### Locating the biaxial strain in the (0001) plane at which GaBO3 (R-3c) reached the desired minimum direct gap

Calculations with HSE06@PBE in GPAW 26.7.0 were made to find at which biaxial strain in the (0001) plane the minimum direct gap of GaBO3 (R-3c) would come to 6.407 eV, with a tolerance of 0.040 eV. All structures used here had first been relaxed with r2SCAN. No settings other than -2.4, -1.2, 0, +1.2 and +2.4 % could be used for the runs.

The first run, at 0 %, gave 6.047 eV.

As the result lay below the target and the direction was not yet known, a second run was made at +1.2 %. This gave 5.811 eV.

The previous step had been in the wrong direction. A run on the opposite side, at -1.2 %, gave 6.253 eV.

A straight line through the last two runs reached the target at about -2.0 %. The nearest available setting was -2.4 %, which gave 6.419 eV.

The result was therefore close enough to the target of 6.407 eV, and no further runs were made.